**Determination of the thickness of a film with (100) faces that yields a target mean nearest-neighbour distance in Al3In (I4/mmm)**

This study seeks the thickness of a film with (100) faces that brings the mean nearest-neighbour distance of Al3In (I4/mmm) to 2.951 Å, within 0.002 Å, by means of PET-OMat-S calculations with UPET. The set of settings at which runs were possible comprises 4.2, 6.3, 8.4 and 10.5 Å and no others.

We begin at 10.5 Å, which gives 2.965 Å. A result that is too high at the outermost setting leaves only one direction open. The subsequent run therefore used 6.3 Å, for which the value was 2.945 Å. The target is located between the runs at 6.3 Å and 10.5 Å. Accordingly, 8.4 Å is tried next and gives 2.951 Å. This value lies within the tolerance, and the search therefore ends after three runs.